**Na3BN2 (P2_1/c): solving for the biaxial strain in the (100) plane at a wanted minimum direct gap**

The aim is the biaxial strain in the (100) plane at which Na3BN2 (P2_1/c) has a minimum direct gap of 3.03 eV (tolerance 0.01 eV). Runs were done with HSE06@PBE in GPAW. All calculations use structures relaxed previously with r2SCAN. The setting can only take the values -1.6, -0.8, 0, +0.8 and +1.6 %.

First run, at -1.6 %: 3.11 eV. Result of the first run is too high, and it was taken at the outermost setting. The search therefore continues on the only side left, with -0.8 %, giving 3.06 eV. A straight-line estimate through the last two runs gives about -0.32 %. Running the nearest setting, 0 %, yields 3.04 eV. That is close enough to 3.03 eV to be within the tolerance, so no further runs are needed.